Selecting one of the crystals of space group Cmc2_1 by its Debye temperature

To find a Debye temperature of 174.34 K, within 20.00 K, among 10 crystals of space group Cmc2_1, I ran PET-OMAD-S calculations in UPET 0.3.1 for one candidate after another. The mean atomic mass is already known for all candidates:

| candidate | mean atomic mass (u) |
|---|---|
| Si2P2O | 26.8 |
| CdHg2SeS2 | 109.4 |
| Si2Ge3Sn | 65.5 |
| Si2N2O | 20.0 |
| In3AsP2 | 80.2 |
| Mg2CdSeS2 | 50.7 |
| Si2As2O | 44.4 |
| Al2O3 | 20.4 |
| AlGa2As3 | 65.2 |
| Mg2HgSe2S | 73.2 |

For crystals of space group Cmc2_1, previous results indicate that the mean atomic mass and the Debye temperature tend to move in opposite directions: where the mean atomic mass is higher, the Debye temperature is mostly lower. This informs the order of candidates. The calculation for Si2As2O, the first candidate, gives 361.00 K. That is too high, so the next candidate should have a higher mean atomic mass: Mg2HgSe2S, at 73.2 u. It gave 187.17 K. This crystal is therefore the one that was sought.